# Strain along [001] under uniaxial stress needed to reach a target density in HfO2 (P4_2/nmc)

The task is to find the strain along [001] under uniaxial stress at which HfO2 (P4_2/nmc) has a density of 10.887 g/cm³, to within 0.010 g/cm³. The calculations use PBEsol in VASP. Keep in mind that runs exist only for -1, 0, +1 and +2 %, so the answer must be one of these settings.

At 0 %, the starting point, the result is 10.797 g/cm³. Because stretching a crystal usually lowers its density, a result that is too low tells us which side to search on. The next run uses -1 % and gives 10.882 g/cm³. Since this lies within the tolerance, the search is finished.